## The volume per atom of InSb (I-4m2) as a function of share of Sb replaced by As

The target is a volume per atom of 27.65 Å³ for InSb (I-4m2), within 0.20 Å³. We calculate with PET-MAD-S 1.6 in UPET 0.3.1 to locate the share of Sb replaced by As that gives it. Runs are available at 0, 25, 50, 75 and 100 % and at no other setting.

At 50 %, the first calculation yields 25.03 Å³.

Too low so far. Lacking a direction from a single run, we calculate at 75 % and obtain 23.92 Å³.

The value moves away from the target, so the next run lies on the other side, at 0 %, and yields 27.55 Å³.

This falls inside the tolerance, and no further run is needed.